### Crystals of two elements: selection by volume per atom

The task is to find which of 13 crystals of two elements has a volume per atom of 10.39 Å³, within 1.00 Å³. Single-candidate runs with PBE+D3(BJ) in GPAW are used. The mean atomic mass of each candidate is already known:

| candidate | mean atomic mass (u) |
|---|---|
| ZrS2 (fluorite) | 52 |
| ZnCl2 (P4_2/nmc) | 45 |
| MoS2 (CdI2 type) | 53 |
| CaTe (rock salt) | 84 |
| BiSe2 (Pa-3) | 122 |
| BaCl2 (CdI2 type) | 69 |
| PbI2 (P6_3mc) | 154 |
| NiS (P4/nmm) | 45 |
| CdTe (P3m1) | 120 |
| SiC (P3m1) | 20 |
| CrO3 (Ama2) | 25 |
| CuI (P4/nmm) | 95 |
| VO2 (CdI2 type) | 28 |

In earlier results for crystals of two elements, mean atomic mass and volume per atom mostly rise together, with a higher mean atomic mass corresponding to a larger volume per atom. Candidates are chosen accordingly.

The first candidate is MoS2. Its volume per atom comes out as 16.83 Å³. This is too high, so a crystal with a lower mean atomic mass is next: VO2, with a mean atomic mass of 28 u. It gives 10.88 Å³. The search is complete after two runs: VO2 gives 10.88 Å³.